The task is to find, among 14 crystals with the half-Heusler structure, one with a transverse speed of sound of 3.647 km/s to within 0.080 km/s. Candidates are calculated one by one with MACE-MPA-0 in MACE. The following table gives, for each candidate, the mean nearest-neighbour distance as found in earlier calculations.

| candidate | mean nearest-neighbour distance (Å) |
|---|---|
| TaFeSb | 2.5573 |
| ZnAlPd | 2.5758 |
| LiTbPb | 2.8841 |
| ZnAlCo | 2.4467 |
| TaPtSi | 2.5798 |
| InCuPt | 2.6084 |
| TiNiSi | 2.4142 |
| TaNiSi | 2.4400 |
| VPtSi | 2.5058 |
| NiPtSi | 2.3959 |
| NbCoGe | 2.4850 |
| PtGeAs | 2.6460 |
| NbPtSi | 2.5894 |
| HfPtGe | 2.6709 |

For crystals with the half-Heusler structure, earlier calculations indicate that the transverse speed of sound is mostly lower where the mean nearest-neighbour distance is larger. The selection of candidates follows this trend.

1. HfPtGe is taken first. Its transverse speed of sound is 2.038 km/s.
2. The result falls short of the target. The next candidate is therefore TiNiSi, whose mean nearest-neighbour distance is smaller at 2.4142 Å, and it yields 3.702 km/s.

With the target of 3.647 km/s met within the tolerance, the search ends here, after two runs, with this crystal.